The aim is to find the strain along [11-20] under uniaxial stress at which the uniaxial stress of SiC (P3m1) reaches -9.713 GPa, within 1.000 GPa. Calculations with PET-OMAD-S in UPET answer this. The calculations are available only at the following settings: -3, -1.5, +1.5 and +3 %.

The search begins at -1.5 %, which gives -6.785 GPa.

The value obtained so far was too high. It is known that more stretching needs more tensile stress. The next run therefore used -3 %, on the side this points to. It gave -14.031 GPa. Between the neighbouring settings -3 % and -1.5 %, the result passes the target of -9.713 GPa. Neither of the two results is close enough to count. The closest is the one for -1.5 %, at -6.785 GPa. The target would be reached at about -2.1 % if the result varied linearly between them.